Finding the right band gap among crystals that contain magnesium

We look for a crystal with a band gap of 1.9 eV, within 0.1 eV, among 13 crystals that contain magnesium, calculating one candidate after another with PBEsol in ABINIT. Before any of these values were calculated, the structures were relaxed using PBE. The candidates and their known values of mean atomic mass are these:

| candidate | structure | mean atomic mass (u) |
|---|---|---|
| MgSnPb4Se4S2 | P2/m | 113 |
| MgZnNiAu | P4/mmm | 86 |
| MgCuS2 | P-4m2 | 38 |
| MgZrAl2O6 | R32 | 27 |
| Mg2SnO4 | spinel | 33 |
| MgZn4O5 | R3m | 37 |
| MgZn2O3 | P6_3mc | 34 |
| Mg3N2O8 | P2_1/c | 18 |
| MgO | Pm-3n | 20 |
| Mg2Zn2TeSe3 | Fmm2 | 68 |
| MgTiO3 | R-3 | 24 |
| Mg2Pb | antifluorite | 85 |
| MgSi3 | P-6m2 | 27 |

Earlier results for crystals that contain magnesium show that those with a higher mean atomic mass mostly have a smaller band gap, which helps to guide the choice.

1. For Mg2Pb, the first crystal calculated, the band gap is 0.0 eV.
2. That is too low, so the next candidate should have a lower mean atomic mass: MgCuS2, with 38 u. It gives 0.0 eV.
3. The last result is too low. Going to a lower mean atomic mass means Mg3N2O8, with 18 u, and its result is 5.0 eV.
4. That is too high, so the next candidate should have a higher mean atomic mass: MgZn4O5, with 37 u. It gives 0.9 eV.
5. A straight line through the last two points suggests a mean atomic mass near 32 u. Of those left, Mg2SnO4 (33 u) comes closest, and yields 1.8 eV.

This crystal is the one the search set out to find.